Finding a crystal with a given formation energy among crystals that contain barium

Among 11 crystals that contain barium, we looked for one with a formation energy of -0.4140 eV/atom, allowing 0.1000 eV/atom, and evaluated the candidates one by one with PBEsol in GPAW. The volume per atom of every candidate is available from earlier calculations and is collected here.

```
candidate,volume per atom (Å³)
BaAlSi (P-6m2),27.025
BaCaRu2O6 (P4/mmm),12.065
BaMnCu2 (P4/mmm),19.018
BaSrAl2As2 (Pm),27.016
BaSrPb4 (P2/m),35.137
BaSrBi2O6 (Cm),15.963
Ba3Fe2TeO5 (P4/mmm),17.468
BaSrHgAs2 (P3m1),29.942
Ba2CaIrO6 (Fm-3m),14.418
Ba3SrTaNbO9 (P3m1),15.459
Ba2TiTaO6 (Fm-3m),13.155
```

For crystals that contain barium, earlier results show a higher formation energy mostly where the volume per atom is larger, so this trend guides the search. For Ba3Fe2TeO5, the first candidate, the formation energy is -1.9155 eV/atom. As this falls short of the target, we moved to BaAlSi, a crystal with a larger volume per atom (27.025 Å³), which gives -0.4091 eV/atom. This is within the tolerance, so the crystal sought has been found after two runs.